In this example, runs with PBEsol in PySCF are made at different settings of strain along [0001] under uniaxial stress until the minimum direct gap of Zn2Cd2SeS3 (P3m1) lies within 0.01 eV of 0.99 eV. The setting can take only the values 0, +0.5, +1 and +1.5 %, and each run uses one of these.

The search starts at 0 %. The result there is 1.04 eV. An extreme setting was used first, and the value it produced is above the target. Because no setting lies further out, the search proceeds inward to +0.5 %, which gives 1.01 eV.

A straight line through the last two runs reaches the target at about +0.83 %. The nearest available setting is +1 %, which gives 0.99 eV. The result lies within the tolerance of the target value, and the search stops after three runs.